### Search over the biaxial strain in the (001) plane for a target volume per atom of Cu2AgPd (P4/mmm)

At which biaxial strain in the (001) plane does the volume per atom of Cu2AgPd (P4/mmm) come to 14.19 Å³, within 0.01 Å³? This is determined with SevenNet-0 in SevenNet 0.13.0. No settings other than -1.5, -0.75, 0, +0.75 and +1.5 % were considered in the runs.

The search is started at +1.5 %, which gives 14.30 Å³. So far the value is too high. +0.75 % is tried next, since stretching a crystal usually gives it more volume. It gives 14.28 Å³. Since the last step fell short, the setting is moved further in the same direction, to −0.75 %. This yields 14.22 Å³. A straight line through the last two runs reaches the target at about −1.50 %. The nearest available setting, −1.5 %, gives 14.18 Å³. This is within the tolerance, and the search is ended.